# Band gap of crystals that contain lead: locating a target value

Problem: which of 14 crystals that contain lead has a band gap of 1.0 eV, within 0.1 eV? The band gap is calculated with mBJ in VASP 6.6.1, one candidate at a time. Before these calculations, the structures were relaxed with r2SCAN.

The mean atomic mass is already known for each candidate and is listed below.

```json
[
  {"candidate": "BaZrHfPbO6", "structure": "Pmmm", "mean atomic mass (u)": 71.0},
  {"candidate": "TaAlPb2O6", "structure": "Pmm2", "mean atomic mass (u)": 71.8},
  {"candidate": "PbTiO3", "structure": "cubic perovskite", "mean atomic mass (u)": 60.6},
  {"candidate": "Si5PbN8", "structure": "R-3m", "mean atomic mass (u)": 32.8},
  {"candidate": "Mg2Pb", "structure": "antifluorite", "mean atomic mass (u)": 85.3},
  {"candidate": "PbSe", "structure": "rock salt", "mean atomic mass (u)": 143.1},
  {"candidate": "Ag2GePbSe4", "structure": "Ama2", "mean atomic mass (u)": 101.4},
  {"candidate": "CaSn2PbO6", "structure": "P4/mmm", "mean atomic mass (u)": 58.1},
  {"candidate": "CdPbS2", "structure": "P3m1", "mean atomic mass (u)": 95.9},
  {"candidate": "Pb2SeS", "structure": "C2/m", "mean atomic mass (u)": 131.4},
  {"candidate": "MgHgPb2As4", "structure": "I-4", "mean atomic mass (u)": 117.4},
  {"candidate": "ZrSnPb2Se6", "structure": "Cm", "mean atomic mass (u)": 109.8},
  {"candidate": "MgSn2PbTe4", "structure": "P2/m", "mean atomic mass (u)": 122.4},
  {"candidate": "V2Pb3O8", "structure": "C2", "mean atomic mass (u)": 65.5}
]
```

Earlier results for crystals that contain lead show that those with a higher mean atomic mass mostly have a smaller band gap. This guides the choice of the next candidate.

1. For BaZrHfPbO6, the first candidate, the calculated band gap is 4.5 eV.
2. The last result is too high, so the next candidate has a higher mean atomic mass: PbSe, with 143.1 u. It gives 1.0 eV.

The tolerance is met, and the search ends with this crystal.